The question addressed was which of 8 crystals of three elements attains a longitudinal speed of sound of 5.1 km/s, within 0.2 km/s. The longitudinal speed of sound was calculated successively for single candidates, using PBE with the unnamed code. For each candidate, the mean nearest-neighbour distance was determined in earlier calculations. These values are listed in the following table.

| candidate | mean nearest-neighbour distance (Å) |
|---|---|
| ZrMnF6 (Fm-3m) | 2.0393 |
| Y4Bi3Sb (Pm-3m) | 3.1498 |
| ScGa2N3 (Cm) | 1.9880 |
| GeSnF4 (C222_1) | 2.0075 |
| HfSO (P2_13) | 2.2516 |
| TiPN3 (Amm2) | 1.7093 |
| LaAl3Pd (I4mm) | 2.6544 |
| Hf3TiSe8 (Pmm2) | 2.5670 |

Among crystals of three elements, a larger mean nearest-neighbour distance has mostly been found together with a lower longitudinal speed of sound in earlier results. The choice of the next candidate is guided by this. A first calculation for Hf3TiSe8 gave 2.1 km/s. A result below the target was obtained, so ScGa2N3 was selected, having a smaller mean nearest-neighbour distance of 1.9880 Å. The calculation gave 7.1 km/s. Drawing a straight line through the previous two results pointed to a mean nearest-neighbour distance of about 2.2196 Å. Among those left, HfSO (2.2516 Å) was closest. Its result was 5.2 km/s. This crystal is therefore the one that was sought, and the search is ended.